Search for a target maximum atomic spin moment in a set of crystals with the Heusler structure that contain silicon

This brief records a search among 9 crystals with the Heusler structure that contain silicon for a maximum atomic spin moment of 3.712 μB (tolerance 0.100 μB). Each candidate is calculated in turn with GPAW 26.7.0 at the PBE level.

The volume per atom of each candidate is known from earlier calculations and is listed below.

```json
[
  {"candidate": "MnNi2Si", "volume per atom (Å³)": 11.6},
  {"candidate": "MnAg2Si", "volume per atom (Å³)": 16.3},
  {"candidate": "MnRh2Si", "volume per atom (Å³)": 13.5},
  {"candidate": "VOs2Si", "volume per atom (Å³)": 13.3},
  {"candidate": "MnFe2Si", "volume per atom (Å³)": 11.0},
  {"candidate": "VCo2Si", "volume per atom (Å³)": 11.5},
  {"candidate": "MnCo2Si", "volume per atom (Å³)": 11.2},
  {"candidate": "VMn2Si", "volume per atom (Å³)": 11.4},
  {"candidate": "VFe2Si", "volume per atom (Å³)": 11.2}
]
```

In earlier results for crystals with the Heusler structure that contain silicon, the volume per atom and the maximum atomic spin moment mostly rise together, so that a larger volume per atom tends to accompany a larger maximum atomic spin moment. This informs the choice of candidate.

The first candidate is VMn2Si, with a maximum atomic spin moment of 0.672 μB. Being too low, the last result points to a larger volume per atom. MnRh2Si, with 13.5 Å³, is calculated next and gives 3.562 μB. Since the value falls short of the target, the next candidate has a larger volume per atom. This is MnAg2Si (16.3 Å³), which yields 3.779 μB. This is the crystal that was sought, and the search ends here.